To identify which of 12 crystals that contain zinc has a mean nearest-neighbour distance of 2.16 Å, within 0.03 Å, candidates are calculated singly with r2SCAN+D3(BJ) in GPAW 26.7.0.

Known values of mean atomic mass for all candidates are given below.

| candidate | structure | mean atomic mass (u) |
|---|---|---|
| SrZn2As2 | P-3m1 | 73.6 |
| ZnS | wurtzite | 48.7 |
| CaZn2As2 | P-3m1 | 64.1 |
| ZnSnN2 | P-6m2 | 53.0 |
| Zn2SeS | P-4m2 | 60.4 |
| Zn2PCl | P-6m2 | 49.3 |
| ZnSnTeSe | P-6m2 | 97.7 |
| ZnH2O2 | P-3m1 | 19.9 |
| CdZnS2 | P-4m2 | 60.5 |
| ZnGa2S4 | I-4 | 47.6 |
| ZnAg | CsCl type | 86.6 |
| Zn2CdS3 | P3m1 | 56.6 |

Earlier results for crystals that contain zinc show that a higher mean atomic mass mostly comes with a larger mean nearest-neighbour distance. This trend guides the choice of candidates.

The first candidate is SrZn2As2, with a calculated mean nearest-neighbour distance of 2.64 Å. Since the value exceeds the target, a crystal with a lower mean atomic mass is chosen next. This is ZnS, at 48.7 u, which gives 2.32 Å. Too high. Moving to a lower mean atomic mass, the next candidate is ZnGa2S4 (47.6 u), with a result of 2.29 Å. The value lies above the target, so ZnH2O2, whose mean atomic mass is lower at 19.9 u, is calculated next. It gives 1.19 Å. The search ends without a match. From the results so far and the rule that guided the search, the wanted crystal should have a mean atomic mass between 19.9 u and 47.6 u, but none of the untried candidates lies in that interval. The closest result was that of ZnGa2S4, at 2.29 Å.